At which biaxial strain in the plane normal to [001] does the shortest interatomic distance of GaP (zinc blende) reach 2.364 Å, within 0.001 Å? Calculations with r2SCAN in the unnamed code are used to find out. Only the settings 0, +0.5, +1.5 and +2.5 % can be computed.

A first calculation at 0 % yields 2.361 Å. The current result is too low, and stretching a crystal usually moves its atoms apart. This points to +0.5 % as the next setting. The run there gives 2.365 Å.

The search ends here, after two runs. The result is within the tolerance. For exactly 2.364 Å, interpolation between the runs suggests a setting of about +0.375 %.